This section searches 11 crystals of space group C2/m for one whose effective electron mass is 0.243 mₑ, within 0.020 mₑ. Each candidate is calculated separately with PBEsol in SIESTA.

The table below lists the minimum direct gap of each candidate as obtained in earlier calculations.

```
candidate	minimum direct gap (eV)
Ca2LaTaO6	3.530
ZrHf4O10	3.600
La4SiO8	2.592
LaSc4InN6	1.389
MgZn4O5	1.817
Na2LaYO4	4.045
Mg3ZnSe4	1.251
MgSn2Pb3Te6	0.598
Na5LiF6	6.353
BaMg2Hg3O6	2.111
Mg4ZnO5	3.803
```

In selecting candidates, use was made of the observation that crystals of space group C2/m with a larger minimum direct gap mostly have a larger effective electron mass, according to earlier results.

For the first candidate, BaMg2Hg3O6, the effective electron mass comes out as 0.405 mₑ. This result is too high, so a crystal with a smaller minimum direct gap is taken next: Mg3ZnSe4, with 1.251 eV. It gives 0.255 mₑ. Its value lies within the tolerance, and it is thus the crystal sought.